## Ta5W2C7 (R-3m): matching a target lattice parameter a through the pressure

We searched for the pressure at which Ta5W2C7 (R-3m) had a lattice parameter a of 3.118 Å, allowing a deviation of 0.001 Å. All runs used PBE in the unnamed plane-wave code. We restricted ourselves to 0, 2.5, 5 and 10 GPa, because no calculations could be carried out at any other setting.

The first run, at 0 GPa, gave 3.147 Å. We were too high at this stage. Since pressure usually shortens the lattice parameters, we moved to 5 GPa, on the side that should correct this. That run gave 3.132 Å. A linear estimate from the last two runs put the target near 9.7 GPa. We used 10 GPa, the closest setting we could take, and obtained 3.117 Å. This met the target of 3.118 Å within the tolerance, so we stopped.